## Searching crystals that contain selenium for a chosen effective electron mass

The task is to find which of 12 crystals that contain selenium comes to an effective electron mass of 0.37 mₑ, allowing 0.02 mₑ. The candidates are calculated with PBEsol+SOC in GPAW, one at a time. Before these calculations, the crystal structures were relaxed with PBEsol, which is another method.

Earlier calculations give the band gap for every candidate, as shown in the following table.

```json
[
  {"candidate": "MgScSe2I", "structure": "I-4m2", "band gap (eV)": 1.62},
  {"candidate": "K2Se", "structure": "antifluorite", "band gap (eV)": 2.01},
  {"candidate": "MgSe2", "structure": "Pa-3", "band gap (eV)": 1.59},
  {"candidate": "Mg2SeS", "structure": "P3m1", "band gap (eV)": 2.62},
  {"candidate": "MgSe", "structure": "rock salt", "band gap (eV)": 1.63},
  {"candidate": "BeCd3Se2S2", "structure": "Cmm2", "band gap (eV)": 1.22},
  {"candidate": "CsKMgSe2", "structure": "P-4m2", "band gap (eV)": 1.42},
  {"candidate": "MgCd3Se2S2", "structure": "Cmm2", "band gap (eV)": 1.09},
  {"candidate": "ZnCd3Se2S2", "structure": "Cmm2", "band gap (eV)": 0.75},
  {"candidate": "GeSe2", "structure": "I-42d", "band gap (eV)": 1.29},
  {"candidate": "Zn2SeS", "structure": "P3m1", "band gap (eV)": 1.34},
  {"candidate": "Cd2SeS", "structure": "P3m1", "band gap (eV)": 0.54}
]
```

Previous results for crystals that contain selenium indicate that the effective electron mass is mostly larger where the band gap is larger. This relation guided the search.

1. For the first candidate, ZnCd3Se2S2, the calculated effective electron mass is 0.09 mₑ.
2. The value is too low. The next choice is therefore MgSe2, which has a larger band gap of 1.59 eV, and its result is 0.62 mₑ.
3. A linear estimate points to a band gap of about 1.19 eV. Among the remaining crystals, BeCd3Se2S2 is closest (1.22 eV). For it, 0.14 mₑ is found.
4. A straight line through the two latest results points to a band gap near 1.40 eV. The remaining candidate closest to this is CsKMgSe2 (1.42 eV). The calculation yields 0.29 mₑ.

At this point the search has to end. The results so far, read together with the rule we followed, point to a band gap somewhere between 1.42 eV and 1.59 eV, but there is no candidate left to try in that interval. Of the four runs, the one for CsKMgSe2 came nearest, giving 0.29 mₑ.